One candidate at a time, LDA calculations in VASP 6.6.1 give the longitudinal speed of sound of 14 crystals of space group Pmm2 until one reaches 4.0 km/s, within 0.1 km/s.

For all candidates, the mean atomic mass is available beforehand:

```
candidate   mean atomic mass (u)
Zn2PdRu                       85
BaSrZrTiO6                    46
Cd4Te2SeS                    102
AlTlAsP                       84
LiInTeO                       66
Al6Sb2As3P                    55
Al4AsP3                       34
ZrMoSi2                       61
BaSrHfTiO6                    55
SrZr2PbO6                     57
HfMoSi2                       83
AlGaIn2Sb4                   102
AlGaIn2As4                    78
NiAg5Sn2                     104
```

For crystals of space group Pmm2, a higher mean atomic mass has mostly come with a lower longitudinal speed of sound in earlier results, and the choice uses this. Starting with AlGaIn2As4 gives 4.6 km/s. Above target, so Zn2PdRu is chosen for its higher mean atomic mass of 85 u. It yields 5.3 km/s. The result for Zn2PdRu moved away from the target, against the rule of thumb. Mean atomic mass is not all that counts. To bring the value down, the next candidate has a higher mean atomic mass: NiAg5Sn2 (104 u). It returns 4.0 km/s. This is the crystal that was looked for.